The pressure at which the mean nearest-neighbour distance of Ti3Al2Mo3C4 (P-3m1) equals 2.1824 Å within 0.0020 Å is sought. Calculations are carried out with PBEsol in GPAW 26.7.0. Runs are restricted to the settings 0, 4, 8 and 12 GPa.

The first run is made at 0 GPa and gives 2.2101 Å. So far the result is too high. It is known that pressure usually brings the atoms closer together. The search is therefore moved to 4 GPa, and 2.1987 Å is obtained. The last two runs are joined by a straight line, which meets the target at roughly 9.7 GPa. A run at 8 GPa, the nearest available setting, yields 2.1882 Å. A linear estimate places the target at about 10.2 GPa. Since 12 GPa is the nearest setting available, the next run is made there, with a result of 2.1784 Å. Neither 8 GPa nor 12 GPa gives a result within the tolerance, although the target of 2.1824 Å lies between their results and no setting exists between them. The nearest result is 2.1784 Å, obtained for 12 GPa. By straight-line interpolation, the target would be reached at about 10.4 GPa.